The target is a minimum direct gap of 1.8 eV, within 0.2 eV, and the candidates are 13 crystals of space group R3. Calculations with PBE0@PBE in GPAW 26.7.0 are run for one of them at a time. The geometry of each crystal comes from an earlier relaxation with PBEsol. We already know the mean atomic mass of all candidates, as follows.

```
candidate	mean atomic mass (u)
Cd6TeSe5	100
NaLiTa2O6	49
Na2ZrMoO6	33
Li2BiSbO6	44
Al3GaS6	34
TaNbAg2O6	59
KLiTaNbSe6	79
KLiTa2S6	60
CsCdN3O6	35
Li2TaNbO6	38
Li2ZrMoO6	30
MgCdSn2O6	47
CdPO3	38
```

Earlier results for crystals of space group R3 show that those with a higher mean atomic mass mostly have a smaller minimum direct gap, and this guides the choice.

1. First we calculate Na2ZrMoO6 and obtain 4.5 eV.
2. The result exceeds the target. Next comes KLiTa2S6, with a higher mean atomic mass of 60 u, and it gives 2.1 eV.
3. Since the value is too high, we pick a candidate with a higher mean atomic mass. That is KLiTaNbSe6, at 79 u, which yields 1.8 eV.

The search is complete after three runs, since this crystal meets the requirement.